Here the task is to find, among 16 crystals of three elements, a crystal whose mean nearest-neighbour distance is 2.8968 Å, with a tolerance of 0.0400 Å. Each candidate is calculated separately with SevenNet-0, running SevenNet 0.13.0. The following table gives the mean atomic mass of the candidates, which is known beforehand.

```
candidate,mean atomic mass (u)
Cd2TeSe (P4/mmm),107.8
Zr2NbO6 (P-3m1),41.3
Co2CuRu (C2/m),70.6
ScAl3O6 (R32),22.2
ScGa2Ni2 (I4/mmm),60.4
Ti4CN3 (C2/m),30.7
CuSbTe2 (R-3m),110.1
Sr3As2O8 (R-3m),41.6
BaFe2P2 (I4/mmm),62.2
Zn2PdPt (Pmmm),108.1
SiGe4Sn3 (P3m1),84.3
TaCo2Cu (P4/mmm),90.6
ZrTaO4 (I4_1md),56.0
GaIn2P3 (Cc),65.4
Cd2TeSe (R3m),107.8
GaBP2 (P-4m2),35.6
```

Within crystals of three elements, earlier results point to a trend: the mean atomic mass and the mean nearest-neighbour distance mostly increase together. I choose the next candidate with this in mind. For Cd2TeSe (R3m), the first candidate, I find 2.7380 Å. That is too low, so I turn to a crystal with a higher mean atomic mass: CuSbTe2, at 110.1 u. It gives 2.8953 Å. This is near enough to 2.8968 Å, and I take this crystal as the one sought.